This search determines the biaxial strain in the (001) plane that brings the in-plane stress of NbGa3 (I4/mmm) to -5.961 GPa, within 0.500 GPa. Calculations use r2SCAN and are performed in the unnamed code. Runs are available only at the following settings: -1.5, -0.75, +0.75 and +1.5 %.

First run: setting +1.5 %, result 4.749 GPa. Because more stretching needs more tensile stress, and the value obtained so far is too high, the search moves to -0.75 %. This run gives -2.684 GPa. A straight line through the two most recent results crosses the target at approximately -1.74 %. Calculated at -1.5 %: -5.622 GPa. This value lies within the tolerance around the target of -5.961 GPa, so the search stops here.